We want to find the pressure at which Y3Si6N11 (P4bm) has a density of 4.269 g/cm³, to within 0.007 g/cm³, using PET-OMAD-S calculations in UPET. Calculations are available only at the following settings: 0, 1.5, 3 and 4.5 GPa.

The first run, at 0 GPa, gives 4.128 g/cm³. With the result too low, we can rely on a simple physical fact: pressure raises the density. The setting that this suggests next is 3 GPa, and it gives 4.220 g/cm³. From a linear estimate based on the last two runs, the target should be reached near 4.6 GPa. The closest setting we can use is 4.5 GPa, and it yields 4.266 g/cm³. This is close enough to 4.269 g/cm³ to end the search, which took three runs in total.